For BaZrAl2O6 (R32) we search for the pressure that gives a density of 6.148 g/cm³ within 0.020 g/cm³. Each run is an r2SCAN calculation in VASP 6.6.1. Runs are possible only at 0, 3, 6 and 12 GPa.

At 0 GPa the result is 5.804 g/cm³. Our last value was too low, and since pressure raises the density, we know where to look next. The run at 3 GPa gives 5.900 g/cm³.

From the last two runs, a straight line predicts the target at roughly 10.7 GPa. The nearest setting on offer is 12 GPa. It yields 6.155 g/cm³. That is close enough to 6.148 g/cm³ to count, so the search ends after three runs.